There are 12 crystals that contain silicon to choose from. The aim is a mean nearest-neighbour distance of 2.592 Å, within 0.030 Å. Candidates are calculated one after the other with MACE-MPA-0 in MACE.

For every candidate, the mean atomic mass is already known. The table lists it.

| candidate | mean atomic mass (u) |
|---|---|
| TiVSi2 (Pmm2) | 38.7 |
| MoSi4C5 (P3m1) | 26.8 |
| Cu2Au3Pd2Si3 (P2/m) | 101.5 |
| Sc2TiSiO7 (Cm) | 25.3 |
| Co8SiGe3 (Pmm2) | 59.8 |
| SiGe (P2_1/m) | 50.4 |
| ZrRuSi (P-62m) | 73.5 |
| Co2Pt3Si10 (I4/mmm) | 65.6 |
| Ti2NiSi2Ge (C2) | 47.2 |
| CoNiSiGe (P2_1/m) | 54.6 |
| ZrIr2MoSi2 (Pmn2_1) | 104.6 |
| Si2CSO (Cc) | 23.2 |

We draw on earlier results for crystals that contain silicon. In these, a higher mean atomic mass usually comes with a larger mean nearest-neighbour distance. The search is guided accordingly.

1. The first candidate is CoNiSiGe. Its mean nearest-neighbour distance comes out as 2.302 Å.
2. The value is too low. A higher mean atomic mass is called for, so ZrRuSi comes next (73.5 u). The result is 2.591 Å.

The search is complete after two runs. This is the crystal sought.